## Search among crystals of space group Pa-3 for a given Young's modulus

Of 11 crystals of space group Pa-3, one with a Young's modulus of 50 GPa, within 4 GPa, is sought. Each candidate is calculated in turn with rVV10 in the unnamed plane-wave code.

Mean nearest-neighbour distance of the candidates, from earlier calculations:

| candidate | mean nearest-neighbour distance (Å) |
|---|---|
| MoTe2 | 2.82 |
| MoSe2 | 2.63 |
| CS2 | 1.56 |
| PdTe2 | 2.80 |
| WTe2 | 2.78 |
| CO2 | 1.17 |
| Se2C | 1.71 |
| VTe2 | 2.83 |
| Te2C | 1.93 |
| ZrTe2 | 2.96 |
| PdSe2 | 2.53 |

Earlier results for crystals of space group Pa-3 show that those with a larger mean nearest-neighbour distance mostly have a higher Young's modulus. This guides the choice among the candidates. First, WTe2. Result: 113 GPa. Too high, so a crystal with a smaller mean nearest-neighbour distance is next: Te2C, with mean nearest-neighbour distance 1.93 Å. It gives 9 GPa. Below the target, so the choice moves to a larger mean nearest-neighbour distance. PdSe2 (2.53 Å) gives 48 GPa. The target is 50 GPa, and this crystal meets it. Total: three runs.